## Searching films that contain indium for a chosen surface energy

Among 12 films that contain indium, one was sought with a surface energy of 1.50 J/m², within 0.05 J/m². The PET-OMat-S calculations, run in UPET 0.3.1, took one candidate at a time.

The table below shows the mean nearest-neighbour distance for every candidate, taken from earlier calculations.

| candidate | crystal structure | film | mean nearest-neighbour distance (Å) |
|---|---|---|---|
| In3Cd(0001) | P6_3/mmc | 10.8 Å | 3.290 |
| InPd3(100) | I4/mmm | 4.1 Å | 2.742 |
| AlInSbP(11-20) | P3m1 | 4.3 Å | 2.458 |
| Ga2InN3(100) | Cmc2_1 | 10.0 Å | 1.955 |
| InHg(11-20) | R-3m | 9.3 Å | 3.085 |
| InNiPdSb(100) | Pmn2_1 | 7.3 Å | 2.574 |
| KInTe2(101) | I4/mcm | 11.4 Å | 2.982 |
| In2Ir(110) | antifluorite | 6.7 Å | 2.738 |
| AlInSbAs(11-20) | R3m | 6.6 Å | 2.567 |
| AlGaIn3Sb5(11-20) | R3m | 4.5 Å | 2.742 |
| Sc3GaIn2N6(010) | C2/m | 4.8 Å | 2.142 |
| Na2InCuP2(001) | P-4m2 | 14.2 Å | 2.738 |

Previous calculations on films that contain indium had shown a tendency for the surface energy to be lower when the mean nearest-neighbour distance was larger. That tendency guided which candidate came next. First came AlInSbAs(11-20), and its surface energy turned out to be 0.51 J/m². That was too low, so the next candidate had a smaller mean nearest-neighbour distance: Ga2InN3(100), with 1.955 Å. It gave 1.52 J/m². That was close enough to 1.50 J/m², so this crystal was the one the search had been looking for. It took two runs.